For Mg3TeC (Pm-3m), the biaxial strain in the (001) plane giving a density of 3.97 g/cm³ within 0.01 g/cm³ is sought by calculation (PBEsol+D3(BJ), SIESTA). The calculations can be done at -1.6, -0.8, 0, +0.8 and +1.6 % and at no other settings.

Run 1, at 0 %, gives 4.07 g/cm³.

The value is too high. Stretching a crystal usually lowers its density, so the search moves to +1.6 %, which gives 3.97 g/cm³.

That meets the target: at +1.6 %, 3.97 g/cm³, after two runs.